Volume per atom of BN (wurtzite) as a function of share of B replaced by Al

The aim here is to find the share of B replaced by Al at which BN (wurtzite) has a volume per atom of 6.07 Å³, give or take 0.20 Å³. Each run uses PBE in the unnamed plane-wave code. Runs can be done only at 0, 16.7, 66.7, 83.3 and 100 %, and at no other settings.

At 100 %, the first result is 10.65 Å³. Run one used an extreme setting, and its value was too high. That leaves settings on one side only, and 66.7 % comes next, giving 8.89 Å³. By a linear estimate from the last two points, the target sits at about 13 %. The run at 16.7 %, the closest available, gives 6.65 Å³. A straight line through the last two runs reaches the target at about 4 %. The nearest available setting is 0 %, which gives 5.97 Å³. Close enough to 6.07 Å³, so no further runs are needed.